**The surface energy of films that contain manganese: a search for a target value**

Calculations with MACE-MPA-0 in MACE 0.3.16 are used to identify which of 11 films that contain manganese reaches a surface energy of 2.190 J/m², within 0.070 J/m², by taking the candidates one at a time.

Before the search begins, it helps to recall the mean nearest-neighbour distance of each candidate, which earlier calculations have already provided. These values are given in the following table.

```
candidate        crystal structure    film  mean nearest-neighbour distance (Å)
VMnB8(110)                    P2/m   9.8 Å                                 1.79
MnS2(001)                     Pa-3   5.5 Å                                 2.25
MnCrTe2(11-20)                 R3m   4.4 Å                                 2.71
MgMn2Ir(100)                  Ama2   6.7 Å                                 2.64
MnSb(10-10)              NiAs type   6.9 Å                                 2.71
TiMnSbAs(11-20)               P3m1   3.7 Å                                 2.59
MnAlPt(11-20)             P6_3/mmc   6.4 Å                                 2.57
V2MnFe(110)                 P4/mmm   8.0 Å                                 2.42
VMnP2(010)                  Pmn2_1  10.6 Å                                 2.33
Mn3Ga(0001)               P6_3/mmc   4.2 Å                                 2.60
MnNiTe2(10-10)               P-3m1   3.5 Å                                 2.69
```

The choice of candidates is guided by what earlier results show for films that contain manganese, namely that those with a larger mean nearest-neighbour distance mostly have a lower surface energy.

1. Taking MgMn2Ir(100) first, we obtain 1.275 J/m².
2. Being below the target, the result points toward a smaller mean nearest-neighbour distance, so we calculate VMnP2(010) (2.33 Å) and find 2.101 J/m².
3. A linear estimate from the last two results places the target at a mean nearest-neighbour distance of roughly 2.30 Å. Among those left, MnS2(001), with 2.25 Å, is nearest, and its result is 0.672 J/m².
4. With MnS2(001), the value moved away from the target rather than toward it. This shows that the mean nearest-neighbour distance is not the only factor, and the search goes on. Because the last value is too low, the next candidate should have a smaller mean nearest-neighbour distance. VMnB8(110), at 1.79 Å, is chosen and yields 2.212 J/m².

Because this result meets the target of 2.190 J/m² within the tolerance, this crystal is the one the search was after.